The question is at which pressure the mean nearest-neighbour distance of Sb4Te3S3 (Immm) reaches 2.83 Å, within 0.01 Å. I answered it with PBEsol calculations in CP2K. The runs are limited to 0, 2, 4 and 8 GPa.

I started at 0 GPa. That gives 2.88 Å. The current value is too high. The relevant fact here is that pressure usually brings the atoms closer together. Following it, the next setting is 4 GPa. That run gives 2.83 Å. That is close enough to the target of 2.83 Å, and I stopped there.